At what shear strain between [110] and [001] does the mean nearest-neighbour distance of BaSnO3 (cubic perovskite) reach 2.249 Å, within 0.001 Å? Calculations with rMS-RPBEl in VASP 6.6.1 answer this. The choice of setting is limited to 0, +1.5, +3 and +4.5 %.

Starting at 0 % gives a value of 2.259 Å. The search began at the end of the range. That first value was too high. So the remaining settings all lie on one side. Next comes +1.5 %, which gives 2.256 Å. By a straight line through the last two results, the target lies at about +5.0 %. +4.5 % is the nearest setting that can be used. It gives 2.250 Å. The result meets the target within the tolerance. No further runs are needed.